Adjusting share of P replaced by As to reach a target mean nearest-neighbour distance in AlIn4SbP4 (I-4)

For AlIn4SbP4 (I-4), we look for the share of P replaced by As that gives a mean nearest-neighbour distance of 2.5043 Å within 0.0020 Å. The mean nearest-neighbour distance is calculated with PBEsol+D3, using SIESTA. Only the following settings can be used in a run: 0, 25, 50, 75 and 100 %.

At 0 %, the first run gives 2.4888 Å. The result of the first run, made at the edge of the range of settings, was below the target. This leaves settings on one side only. Of these, 25 % is run next, with the result 2.4995 Å.

The direction was right, but the step was too small. A run at 75 %, further in the same direction, gives 2.5288 Å. We know the target lies between the results for 25 % and 75 %, so we run at 50 % in between. It gives 2.5110 Å. The search ends without a match. The target of 2.5043 Å lies between the results for the neighbouring settings 25 % and 50 %, but neither result is within the tolerance. The closer of the two is 25 %, with 2.4995 Å. A straight line between the two results reaches the target at about 35 %.